Which of the crystals that contain zirconium has the volume per atom we want?

Among 11 crystals that contain zirconium, we want one whose volume per atom comes to 10.43 Å³, within 0.40 Å³. The calculations use PBEsol+D4 in GPAW, one candidate at a time. Before we start, the table shows the known mean atomic mass of every candidate.

```
candidate         structure  mean atomic mass (u)
Zr2AlSi                Amm2                 59.38
PbZrO3                 Amm2                 69.28
ZrSiS                P4/nmm                 50.46
ZrC               rock salt                 51.62
ZrC               NiAs type                 51.62
ZrS               rock salt                 61.64
ZrO2               fluorite                 41.07
ZrS2              CdI2 type                 51.78
ZrTiN2               P4/mmm                 41.78
PbZrO3     cubic perovskite                 69.28
ZrSiTe               P4/nmm                 82.30
```

To choose well, we use what earlier results show for crystals that contain zirconium, namely that a higher mean atomic mass mostly comes with a larger volume per atom.

1. First we calculate ZrSiS and get a volume per atom of 16.32 Å³.
2. Since the result is too high, the next candidate should have a lower mean atomic mass. We take ZrO2 (41.07 u) and get 10.64 Å³.

This crystal matches the target of 10.43 Å³, so we are done after two runs.